We sought the strain along [110] under uniaxial stress at which the uniaxial stress of Li3Sb (Fm-3m) reaches 0.48 GPa, within 0.10 GPa, using PBEsol calculations in Quantum ESPRESSO 7.5. Runs can be carried out only at -1.6, -0.8, +0.8 and +1.6 %, with no intermediate settings.

We began at −0.8 %, which yields −0.52 GPa. So far the value is too low. It is known that more stretching needs more tensile stress, and the search therefore continues with +1.6 %, for which we obtain 0.98 GPa.

From a straight line through the last two points, the target should lie at roughly +0.80 %. The run at +0.8 %, the nearest setting available, yields 0.50 GPa. The value is within the tolerance, which ends the search.

The following table gathers the complete set of runs from the preceding discussion, ordered as they were made.

| strain (%) | uniaxial stress (GPa) |
|---|---|
| −0.8 | −0.52 |
| 1.6 | 0.98 |
| 0.8 | 0.50 |